### Setting the biaxial strain in the (001) plane to match a wanted Poisson's ratio for AlGa2N3 (I-4m2)

This search looks for the biaxial strain in the (001) plane that brings the Poisson's ratio of AlGa2N3 (I-4m2) to 0.2707 within 0.0007, using Quantum ESPRESSO with PBEsol. The set of settings that can be run is fixed to -1, -0.5, 0, +0.5 and +1 %.

Running at −0.5 % first, we obtain 0.2669.

This is too low. To find out which way the value moves, we make a second run at +0.5 % and get 0.2596.

The last two results, joined by a straight line, point to about −1.02 %. Running at the nearest available setting, −1 %, gives 0.2704.

This is within the tolerance of the target, so the search stops here.